Runs with PBEsol in GPAW were made to find the strain along [110] under uniaxial stress at which Fe3Ge (Cu3Au type) had a mean nearest-neighbour distance of 2.504 Å, within 0.002 Å. The set of settings at which runs could be made was restricted to -1.5, -1, -0.5 and 0 %.

The search began at -0.5 %, which gave 2.531 Å.

At this point the result was too high. It is known that stretching a crystal usually moves its atoms apart. The search therefore moved to -1 %, which gave 2.518 Å.

A linear estimate from the last two runs put the target at about -1.54 %, so the next run was made at the nearest available setting, -1.5 %. It gave 2.505 Å.

The tolerance was met at this point, and the search ended.

The runs are tabulated below in the order in which they were performed.

```
strain (%),mean nearest-neighbour distance (Å)
-0.5,2.531
-1,2.518
-1.5,2.505
```